The question is which share of Ba replaced by Sr brings the lattice parameter c of Ba2H3Se6N (P-62m) to 4.6049 Å within 0.0100 Å. I calculate this with r2SCAN in the unnamed plane-wave code. I can give results for 0, 25, 50, 75 and 100 % only, since these are the settings at which runs are possible.

I start at 50 %, which gives 4.5003 Å.
That is too low, and from one run I cannot tell which way to go, so I make a second run at 75 %. It gives 4.4348 Å.
A linear estimate from the last two runs puts the target near 10 %, so I run at 0 %, the closest available setting. It gives 4.6032 Å.
That is close enough to the target of 4.6049 Å, and the search ends here.